# Searching crystals of space group P2_1/m for one with the wanted density

To find a crystal with a density of 6.8 g/cm³ (within 0.3 g/cm³) among 17 crystals of space group P2_1/m, I ran SevenNet-l3i5 calculations in SevenNet 0.13.0, one candidate after another. Here are the candidates with their mean atomic mass, which we already know:

```
candidate  mean atomic mass (u)
WMoO6                     46.97
ZrHfS4                    66.33
ZrGeO4                    37.98
Ge2SiN4                   32.77
CoPdSi2                   55.38
PdPtSi2                   89.42
HfTiGe2                   92.90
BaCSNCl                   46.17
Ca2FeSbO6                 35.38
WMoSi4                    65.36
GeSn2N4                   52.30
AuPtSi2                  112.06
HfTi2N3                   52.71
TiVO4                     27.13
MnWB4                     47.00
Al4CuRu                   45.42
ZrHfCN                    73.93
```

Within crystals of space group P2_1/m, earlier results point to a higher density for those with a higher mean atomic mass in most cases, so I used that as a guide.

1. The first candidate was AuPtSi2, with a density of 10.9 g/cm³.
2. Too high, so I moved to a crystal with a lower mean atomic mass, namely ZrHfCN (73.93 u), which gave 9.9 g/cm³.
3. Being above the target, this pointed towards a lower mean atomic mass, so I took Al4CuRu next, with a mean atomic mass of 45.42 u, and got 4.7 g/cm³.
4. Drawing a straight line through the two latest results gives about 56.93 u for the mean atomic mass. CoPdSi2, at 55.38 u, is the nearest of the remaining crystals, and its result was 6.9 g/cm³.

So this is the crystal in question, and the search ended after four runs.